The aim is to find, among 12 crystals of three elements, one with a volume per atom of 17.8 Å³ (tolerance 0.6 Å³). Candidates are calculated one by one using PBE+U in VASP.

The mean atomic mass of each candidate is already known and is listed below.

| candidate | structure | mean atomic mass (u) |
|---|---|---|
| Co3TeO6 | P-1 | 40.04 |
| NbVO5 | Pnma | 31.98 |
| Fe5PO8 | C2 | 31.30 |
| EuLu2Se4 | Pnma | 116.83 |
| Mg3V2O8 | Cmce | 23.29 |
| SmEuAl2 | Pbcm | 89.07 |
| EuRu4Sb12 | Im-3 | 118.67 |
| Fe3ReO6 | P2_1/c | 44.97 |
| Mn3Fe2O8 | Cmce | 31.12 |
| Gd4Ga12Co | Im-3m | 89.68 |
| Ba2FeO3 | C2/c | 63.08 |
| K6CoO4 | P6_3mc | 32.50 |

For crystals of three elements, earlier results link a higher mean atomic mass to a larger volume per atom in most cases, so candidates were chosen with this in mind.

First candidate: Fe5PO8, 10.8 Å³.

Too low. Moving to a higher mean atomic mass, the search takes Ba2FeO3, at 63.08 u, which returns 18.0 Å³.

This crystal is therefore the one sought, and the search ends here.